## Setting the strain along [0001] under uniaxial stress for a target volume per atom in MgZnO2 (R-3m)

Which strain along [0001] under uniaxial stress brings the volume per atom of MgZnO2 (R-3m) to 9.467 Å³, give or take 0.006 Å³? Runs with r2SCAN in the unnamed plane-wave code settle it. The available runs cover -2.25, -1.5, -0.75 and 0 % and nothing in between.

The search opens at 0 %, where the result is 9.504 Å³. It is known that stretching a crystal usually gives it more volume. With the current value too high, the search moves to -1.5 % and obtains 9.425 Å³.

Drawing a straight line through the last two points puts the target near -0.70 %. The closest setting we can use is -0.75 %, and it yields 9.463 Å³. The value meets the target of 9.467 Å³ within the tolerance. The search is complete after three runs.